The question here is which strain along [0001] under uniaxial stress gives Si7GeSnC7 (P3m1) a uniaxial stress of -2.4 GPa, within 0.2 GPa. We calculate the uniaxial stress with MACE-MPA-0, using MACE. The calculations are possible at -1, -0.5, +0.5 and +1 % and at no other setting.

The search starts at +0.5 %, where the result is 1.0 GPa. So far the result is too high. We know that more stretching needs more tensile stress. This points to -1 %, which yields -2.5 GPa. This meets the target of -2.4 GPa within the tolerance, and the search finishes after two runs.